Calculations with MACE-MPA-0 in MACE 0.3.16, done one candidate at a time, were used to find which of 16 crystals of three elements has a Young's modulus of 275.14 GPa, within 10.00 GPa. The table lists the volume per atom for each candidate, from previous calculations.

| candidate | volume per atom (Å³) |
|---|---|
| In2SbAs (P4/nmm) | 26.06 |
| Ni5CuSb2 (Amm2) | 13.18 |
| ZnPt5Si (P4/mmm) | 15.41 |
| Ga3RuC4 (Immm) | 10.96 |
| Zr4AlN3 (P6_3/mmc) | 14.39 |
| Nb2Co5Ir (Amm2) | 12.75 |
| LuGaPb (Imma) | 25.26 |
| Ta5WN3 (Cm) | 13.38 |
| Nb6AlIn (Pm-3) | 18.31 |
| Ti3Nb2Ru5 (P2/m) | 15.15 |
| Zr4Ti3N7 (C2/m) | 11.16 |
| Ti4CN3 (C2/m) | 9.64 |
| Al3RhIr2 (P-3m1) | 13.61 |
| Cs2SnCl6 (Fm-3m) | 34.63 |
| Cu3SbS4 (P-43m) | 19.94 |
| Hf2SiN4 (Cc) | 11.68 |

Earlier results for crystals of three elements show that those with a larger volume per atom mostly have a lower Young's modulus. That guides the choice here.

I started with Cu3SbS4. Result: 50.46 GPa. Too low, so next a crystal with a smaller volume per atom: Ti4CN3 (9.64 Å³), which gives 467.83 GPa. From a straight-line estimate the target should lie at a volume per atom of about 14.40 Å³. Next is Zr4AlN3 (14.39 Å³), giving 242.83 GPa. Linear estimate from the last two points: volume per atom about 13.71 Å³. Nearest candidate left: Al3RhIr2 at 13.61 Å³. Result: 280.21 GPa. This crystal meets the target within the tolerance. Total: four runs.